The target is a mean nearest-neighbour distance of 1.759 Å for SiO2 (rutile), within 0.001 Å. The setting to vary is pressure. Each run uses PBEsol in VASP. The settings at which a calculation may be performed are restricted to 0, 2, 4 and 8 GPa.

Start at 4 GPa. The result is 1.763 Å.

So far the result was too high. It is known that pressure usually brings the atoms closer together. That pointed to 8 GPa as the next setting. The run gave 1.759 Å. This result is within the tolerance. In total the search used two runs.